The aim is to identify which of 11 crystals that contain lead has a maximum zone-centre phonon frequency without LO shift of 264.42 cm⁻¹ within 30.00 cm⁻¹. Candidates are calculated one after another with PBEsol in VASP 6.6.1. Earlier calculations provide the volume per atom for each candidate. These values are collected below.

| candidate | structure | volume per atom (Å³) |
|---|---|---|
| Sn2PbSe3 | P-3m1 | 27.0 |
| Ca3PbO4 | C2/m | 14.6 |
| PbBr2 | fluorite | 32.0 |
| PbZrO3 | P4mm | 14.4 |
| SiPb2 | fluorite | 28.4 |
| Pb5Se4S | I4/mmm | 27.9 |
| ZrSnPb2O6 | Amm2 | 14.1 |
| ZrCuPb2 | P4/nmm | 21.2 |
| LaPb2 | P6/mmm | 30.6 |
| ZrHfPb2O6 | P4/mmm | 14.0 |
| SrZrSnPbO6 | F-43m | 13.8 |

Among crystals that contain lead, earlier results show that the maximum zone-centre phonon frequency without LO shift is mostly lower where the volume per atom is larger. The candidates are chosen with this in mind.

For ZrHfPb2O6, the first candidate, the calculated maximum zone-centre phonon frequency without LO shift is 764.50 cm⁻¹. This result is above the target, so a crystal with a larger volume per atom is taken next: Sn2PbSe3, whose volume per atom is 27.0 Å³. It gives 157.71 cm⁻¹. This result is below the target, so a crystal with a smaller volume per atom is taken next: ZrCuPb2, whose volume per atom is 21.2 Å³. It gives 164.61 cm⁻¹. A smaller volume per atom is sought in the next candidate because the last result lies below the target. This leads to Ca3PbO4, with 14.6 Å³, which gives 449.50 cm⁻¹. The search was ended at this stage. According to the guiding rule and the values computed so far, a volume per atom between 14.6 Å³ and 21.2 Å³ would be required. None of the untried candidates has a volume per atom in that range. The closest value, 164.61 cm⁻¹, was obtained for ZrCuPb2.